We search 8 crystals of space group P-3m1 for a density of 4.6 g/cm³, within 0.1 g/cm³, calculating one candidate at a time with PBE in VASP 6.6.1.

Each candidate's mean atomic mass is already available, as listed here.

| candidate | mean atomic mass (u) |
|---|---|
| Y3F2 | 60.94 |
| Si2Sb2Se | 75.73 |
| NbMo2Te6 | 116.71 |
| Sc | 44.96 |
| Cu5Mo | 68.95 |
| MgCd2Te3 | 105.32 |
| AlAs5 | 66.93 |
| Ge2As | 73.39 |

Previous work on crystals of space group P-3m1 shows that their mean atomic masses and densities mostly increase together, which guides the selection.

The calculation for Ge2As, the first candidate, gives 4.9 g/cm³. Since the value exceeds the target, Cu5Mo follows, with a lower mean atomic mass of 68.95 u. It yields 8.9 g/cm³. For Cu5Mo the value went the wrong way, although the rule of thumb suggested otherwise. The mean atomic mass alone does not decide the outcome. To lower the result, we choose Sc, whose mean atomic mass of 44.96 u is lower. The calculation gives 3.0 g/cm³. Too low. The next candidate should have a higher mean atomic mass, so we take AlAs5 (66.93 u). Its result is 4.6 g/cm³. That settles the search: this crystal is the one wanted.